# Which of the crystals that contain barium has the wanted Young's modulus

We want a crystal with a Young's modulus of 214.20 GPa, to within 7.00 GPa, from a list of 11 crystals that contain barium. The calculations, with PBEsol in VASP, go one candidate at a time.

The starting point is the formation energy of each candidate, which earlier calculations have already supplied:

```
candidate           formation energy (eV/atom)
Ba3Li (Fm-3m)                             0.12
Ba2HfPbO6 (P4/mmm)                       −2.63
Ba3SeS2 (P-3m1)                          −2.12
BaPb (Cmcm)                              −0.62
Ba2MgSO6 (Fm-3m)                         −2.22
Ba3CdO4 (Pm-3m)                          −2.14
BaHf2PbO6 (P4/mmm)                       −3.06
Ba2Mg4SbAs3 (Cm)                         −0.90
BaCd3O4 (Pm-3m)                          −1.31
BaCuSF (P4/nmm)                          −2.11
BaO (NiAs type)                          −2.64
```

Previous results for crystals that contain barium point to a pattern. Those with a higher formation energy tend to have a lower Young's modulus, and this pattern steers the search.

For BaHf2PbO6, tried first, the Young's modulus is 249.54 GPa.

The last result lies above the target, which calls for a higher formation energy. The candidate Ba2HfPbO6, at −2.63 eV/atom, yields 217.32 GPa.

The value now falls within the accepted range around the target, so this is the crystal the search was after.